The task is to find, among 15 films that contain gallium, a crystal with an electron affinity of 3.795 eV give or take 0.060 eV. We work through the candidates one by one, using PBEsol in Quantum ESPRESSO.

Earlier calculations provide the band gap of every candidate, as listed here.

```
candidate,crystal structure,film,band gap (eV)
AlGa2In2As5(100),Imm2,4.1 Å,1.285
AlGaIn3P5(010),Imm2,4.0 Å,1.590
Ga3As2P(100),Pmn2_1,7.9 Å,0.994
GaAlN2(010),Pmc2_1,5.4 Å,2.333
ScAlGaN3(010),Imm2,6.5 Å,1.881
Ga3SbAsP(11-20),P3m1,8.1 Å,0.811
Ga2AsN(11-20),P3m1,5.4 Å,0.537
GaCu2BS4(100),I-4,10.2 Å,0.954
Ga5InAs6(10-10),P31m,6.1 Å,0.885
AlGaS3(010),Cm,5.4 Å,1.708
ScGaN2(11-20),R3m,5.0 Å,1.194
Ga5As2P3(100),C2,17.5 Å,0.955
Cs2Ga2Br3Cl3(110),Fmm2,7.5 Å,2.570
Sc3Ga2N5(110),I4/mmm,6.6 Å,0.836
Ga4InAs2P3(11-20),R3m,6.0 Å,0.312
```

For films that contain gallium, earlier results point to an opposite trend: a larger band gap mostly means a smaller electron affinity. That trend guides our choice.

The search opens with Ga4InAs2P3(11-20), whose calculated electron affinity is 4.899 eV.

The result is above the target. We therefore move to a larger band gap and try AlGa2In2As5(100) (1.285 eV), which gives 3.837 eV.

With that, this crystal meets the target of 3.795 eV, and no further candidates need checking.